## Target density of states near the Fermi level among crystals that contain platinum

We screen 14 crystals that contain platinum for a density of states near the Fermi level of 0.428 states/eV per atom, within 0.050 states/eV per atom, calculating one candidate after another with AM05 in SIESTA 5.4.2.

From earlier calculations, the candidates have the following mean nearest-neighbour distances.

```
candidate,structure,mean nearest-neighbour distance (Å)
TiPtSi2,Pmn2_1,2.51
Pd2Pt,P-3m1,2.73
Al2Pt,antifluorite,2.56
GaAgPtRu,F-43m,2.67
CuPt3,Cmmm,2.70
Mg2PtSn,P6_3/mmc,2.71
Pt2SeS,P4/mmm,2.56
AlAgPtRu,F-43m,2.67
CoPtSi2,Pmn2_1,2.32
CuPt,R-3m,2.63
PtSi,Pnma,2.43
NiPt,R-3m,2.60
ZnPt3,Cu3Au type,2.73
Ni2Pt2Si3Ge,Pm,2.33
```

Among crystals that contain platinum, a larger mean nearest-neighbour distance has mostly gone with a higher density of states near the Fermi level in earlier results. The search uses this as a guide. First, Ni2Pt2Si3Ge is calculated: 0.252 states/eV per atom. The value is below the target. A candidate with a larger mean nearest-neighbour distance, TiPtSi2 at 2.51 Å, gives 0.353 states/eV per atom. A linear estimate from the last two results gives a mean nearest-neighbour distance of about 2.64 Å. The closest remaining candidate, CuPt at 2.63 Å, yields 0.406 states/eV per atom. With the target of 0.428 states/eV per atom met within tolerance, this crystal ends the search. In total, three runs were made.